**Data on ZnCdO2 (R3m): thickness of a film with (11-20) faces and the resulting band gap**

This section records a search for the thickness of a film with (11-20) faces that brings the band gap of ZnCdO2 (R3m) to 1.03 eV, with a tolerance of 0.02 eV. All runs use LDA in GPAW. Calculations are available only at the following settings: 5, 6.6, 8.3 and 10 Å.

The first setting tried is 10 Å, and the value there is 0.65 eV. The search proceeds to 6.6 Å and obtains 0.86 eV. This follows from the first run, made at the edge of the range, having returned too low a value, which left only one side to explore. The step was in the right direction but fell short. A run further on, at 5 Å, yields 1.02 eV. This value is acceptable, being within the tolerance, and the search concludes with three runs in all.

The complete record of these runs follows, arranged in the order in which they were performed.

| thickness (Å) | band gap (eV) |
|---|---|
| 10 | 0.65 |
| 6.6 | 0.86 |
| 5 | 1.02 |